Which biaxial strain in the (001) plane gives ThAu (Cmcm) a strain normal to the plane of 3.745 %, within 0.400 %? Runs with r2SCAN in the unnamed plane-wave code are used to find it. Runs are available only at -3, -1.5, +1.5 and +3 %.

At −1.5 %, the first run gives 1.842 %. The last result was too low. The next setting was chosen on the side indicated by a known effect. That effect is that a crystal that is stretched in a plane usually gets thinner across it. With −3 %, the value is 3.733 %. The target is met at −3 %, with 3.733 %.